## Biaxial strain in the (001) plane as a control parameter for the mean nearest-neighbour distance of W3Si5Ge (Fmm2)

Calculations at the PBEsol level with the unnamed code were used to find the biaxial strain in the (001) plane for which the mean nearest-neighbour distance of W3Si5Ge (Fmm2) equals 2.589 Å to within 0.001 Å. The search is limited to the values 0, +1.5, +3 and +4.5 %, at which calculations can be performed.

A first run at 0 % gave 2.592 Å.

The first run sat at the edge of the available settings and exceeded the target. The search therefore moved inward to +1.5 %, where the result was 2.589 Å.

This result agrees with the target within the tolerance, so that no further runs were required.